The question addressed is which of 9 crystals of space group P-4m2 that contain arsenic has a volume per atom of 28.5 Å³, within 0.3 Å³. The volume per atom is calculated one candidate at a time with SevenNet-0 in SevenNet.

Each candidate is listed below with its mean atomic mass, which was known beforehand.

| candidate | mean atomic mass (u) |
|---|---|
| B2SbAs | 54.6 |
| AlInAs2 | 72.9 |
| Ga2BiAs | 105.8 |
| Al2Ga4As3P3 | 54.2 |
| CuAsTe2 | 98.4 |
| Na2MnZnAs2 | 52.7 |
| GaInAs2 | 83.6 |
| In2AsN | 79.6 |
| Ga2AsP | 61.3 |

The selection is guided by a trend seen in earlier results for crystals of space group P-4m2 that contain arsenic: where the mean atomic mass is higher, the volume per atom is mostly larger as well. A first calculation was made for Al2Ga4As3P3, giving 22.2 Å³. To bring the result up, a candidate with a higher mean atomic mass is needed. The next calculation is for GaInAs2, with a mean atomic mass of 83.6 u, and gives 26.7 Å³. A linear estimate from the last two results places the target near a mean atomic mass of 95.4 u. The closest remaining candidate is CuAsTe2, at 98.4 u, for which 28.6 Å³ was obtained. Since this crystal meets the target, it is taken as the result of the search, which required three runs.